For Nb3CrN4 (Imm2), at which pressure does the lattice parameter a come to 2.880 Å within 0.002 Å? This is settled by PBEsol calculations in the unnamed plane-wave code. Worth bearing in mind that runs are limited to 0, 3, 6 and 12 GPa.

At 0 GPa the calculation returns 2.889 Å. Current result too high. Physically, pressure usually shortens the lattice parameters. That points towards 3 GPa, which returns 2.880 Å. This meets the target of 2.880 Å to within the tolerance, and the search ends.